Aim of this series: the biaxial strain in the (0001) plane giving Na3ICl2 (P-3m1) a mean nearest-neighbour distance of 2.9882 Å within 0.0020 Å, found from runs with PBE in Quantum ESPRESSO. Only the settings 0, +0.8, +1.6 and +2.4 % were available for runs.

The series began at 0 %, with a result of 2.9588 Å. So far the result was too low. It is known that stretching a crystal usually moves its atoms apart. On that basis +1.6 % was chosen next. It gave 2.9791 Å. A straight line through the last two runs reached the target at about +2.32 %. The nearest available setting was +2.4 %, which gave 2.9894 Å. This result was close enough to the target of 2.9882 Å, within the tolerance, and the search was finished.

All runs described above are listed below in the order they were made.

\begin{tabular}{lr}
\hline
strain (\%) & mean nearest-neighbour distance (Å) \\
\hline
0 & 2.9588 \\
1.6 & 2.9791 \\
2.4 & 2.9894 \\
\hline
\end{tabular}